# Screening crystals that contain oxygen for a wanted value of the band gap

This experiment searches 9 crystals that contain oxygen for a band gap of 4.075 eV, allowing 0.300 eV either way. Each candidate is calculated separately with r2SCAN, using the unnamed code. Lattice and atomic positions were taken from an earlier relaxation carried out with r2SCAN+rVV10. For every candidate, the mean atomic mass is known in advance:

| candidate | mean atomic mass (u) |
|---|---|
| CO2 (R-3c) | 14.7 |
| MgGe4SnO6 (Pmm2) | 44.1 |
| HfSi2GeO8 (Pmm2) | 36.3 |
| CO2 (rutile) | 14.7 |
| ZnSn3O4 (P4mm) | 60.7 |
| PtO2 (CdI2 type) | 75.7 |
| HfNb2GeO8 (Pmm2) | 47.1 |
| HfTi2GeO8 (Pmm2) | 39.6 |
| SeO2 (P2_12_12_1) | 37.0 |

The choice of candidates is guided by a trend seen in earlier results for crystals that contain oxygen: where the mean atomic mass is higher, the band gap is mostly smaller. The first candidate is ZnSn3O4, with a band gap of 1.201 eV. Because the last result falls short of the target, HfTi2GeO8 is taken next for its lower mean atomic mass of 39.6 u. Its result is 2.826 eV. The value is too low. We move to a lower mean atomic mass and take HfSi2GeO8 (36.3 u), which gives 3.911 eV. This value satisfies the tolerance, and the search among the crystals stops with this one.